In this example we had 9 crystals that contain hafnium and wanted to find one with a band gap of 0.82 eV, within 0.06 eV. We calculated the band gap with PBE in SIESTA, one candidate at a time. We did not relax the structures in this step. They had already been relaxed with PBEsol. We already had the mean atomic mass of all candidates, as shown in the table below.

| candidate | mean atomic mass (u) |
|---|---|
| Hf2W (Cmmm) | 180.27 |
| HfSn3O8 (Amm2) | 55.22 |
| HfO2 (P4_2/nmc) | 70.16 |
| Hf2CN (P-6m2) | 95.75 |
| Zr3HfS8 (P1) | 59.05 |
| ZrHfS4 (R-3m) | 66.33 |
| Hf2SiGe3N8 (Cm) | 51.07 |
| HfGe2N4 (R3m) | 54.25 |
| Hf3N4 (Fd-3m) | 84.50 |

Our choice was guided by earlier results for crystals that contain hafnium. In those, a higher mean atomic mass had mostly come with a smaller band gap.

The first candidate was ZrHfS4, and its band gap came out as 0.00 eV.

Too low. We moved to a crystal with a lower mean atomic mass and chose Hf2SiGe3N8, at 51.07 u. Its result was 1.19 eV.

A straight line through the last two results gave about 55.81 u for the mean atomic mass we needed. The closest candidate still available was HfSn3O8, at 55.22 u, and it gave 1.62 eV.

The calculation for HfSn3O8 moved away from the target. This went against the rule of thumb, so the mean atomic mass did not tell the whole story. The search continued. Since the value was too high, the next candidate needed a higher mean atomic mass. We took Zr3HfS8 (59.05 u), which gave 0.88 eV.

That was close enough, and we had found the crystal we were after.